**A screen of crystals that contain caesium by effective electron mass**

The target is an effective electron mass of 0.33 mₑ, within 0.02 mₑ. There are 13 crystals that contain caesium to choose from. Candidates are calculated one by one, using PBE in CP2K. The geometries were not relaxed in this step. They had been relaxed with PBEsol before.

Each candidate's band gap comes from an earlier calculation. The table gathers these values.

```
candidate	band gap (eV)
CsSi (I4_1/acd)	1.1
Cs2HfS3 (P2_1/m)	1.5
CsO (Immm)	1.7
Cs3Sb (Fm-3m)	1.0
CsRbPtI6 (F-43m)	0.4
Cs4NaLiSb2Cl12 (I4/mmm)	1.0
Cs4Sn3PbF12 (Im-3m)	1.6
Cs2VAgO4 (Cmc2_1)	2.8
CsTlP2S6 (Imm2)	1.6
CsRbCa2Cl6 (P4/mmm)	5.3
Cs6BrCl3O (R-3c)	2.3
Cs4SnPb3F12 (Im-3m)	2.2
CsSbO2 (C2/c)	2.4
```

Earlier results for crystals that contain caesium show a trend. Those with a larger band gap mostly have a larger effective electron mass. This guides the choice. First comes CsSi. Its result is 0.49 mₑ. That is too high. So the next crystal should have a smaller band gap. The choice is CsRbPtI6, with a band gap of 0.4 eV. It gives 0.32 mₑ. The search ends here. This crystal is the one sought.